Calculations with PW91 in VASP 6.6.1, one candidate at a time, are used to find which of 9 crystals that contain hafnium has an effective electron mass of 1.445 mₑ, within 0.040 mₑ. The crystal structures used here had been relaxed beforehand with PBE. The table below lists the band gap for each candidate, taken from earlier calculations.

| candidate | structure | band gap (eV) |
|---|---|---|
| HfSiO4 | Cmmm | 1.77 |
| BaSrHfTiO6 | Cm | 2.42 |
| HfSnO4 | P2_1/c | 2.42 |
| Hf2SiSnO8 | Pc | 2.82 |
| Hf2SiSnO8 | P-1 | 2.81 |
| Hf2GeO6 | C222 | 4.32 |
| BaSrHf2O6 | Imm2 | 3.84 |
| HfSiO4 | P2_1/c | 3.06 |
| HfO2 | P2_1/c | 3.99 |

Among crystals that contain hafnium, a larger band gap mostly goes with a larger effective electron mass, according to earlier results. This helps us choose the next candidate.

For the first candidate, BaSrHfTiO6, we obtain an effective electron mass of 0.672 mₑ. This is too low, so we turn to a crystal with a larger band gap: HfO2, with 3.99 eV. It gives 1.465 mₑ. The result fits the target of 1.445 mₑ, so this is the crystal we wanted. In all, the search took two runs.